Locating a target transverse speed of sound among crystals of space group Imm2 that contain molybdenum

Which of 12 crystals of space group Imm2 that contain molybdenum has a transverse speed of sound of 2.265 km/s, within 0.080 km/s? We answer this by calculating candidates one by one with MACE-MPA-0 in MACE. Earlier calculations give the volume per atom for every candidate, as listed in the following table.

| candidate | volume per atom (Å³) |
|---|---|
| YTaW2Mo2 | 18.5 |
| Ti2Mo2CN3 | 10.0 |
| VMoP2 | 13.5 |
| ZrHfMoN3 | 12.0 |
| Cr3MoN2 | 10.3 |
| Cd2MoC2 | 18.7 |
| Hf3MoN2 | 14.8 |
| Ti3Al8Mo | 15.6 |
| NbMoN2 | 10.5 |
| TiNbMo2 | 16.4 |
| CoNiMoSi6 | 13.7 |
| PdRh7Mo | 14.5 |

For crystals of space group Imm2 that contain molybdenum, a larger volume per atom mostly goes with a lower transverse speed of sound, as earlier results show. We use this to choose among the candidates.

1. The first candidate is NbMoN2, and its transverse speed of sound comes out as 4.241 km/s.
2. Since the result is too high, we move to TiNbMo2, whose volume per atom of 16.4 Å³ is larger. Its result is 2.782 km/s.
3. The last two results, taken along a straight line, point to a volume per atom of about 18.5 Å³. Among those left, YTaW2Mo2 with 18.5 Å³ is nearest, and it gives 2.212 km/s.

This is the crystal that was sought, so the search ends here.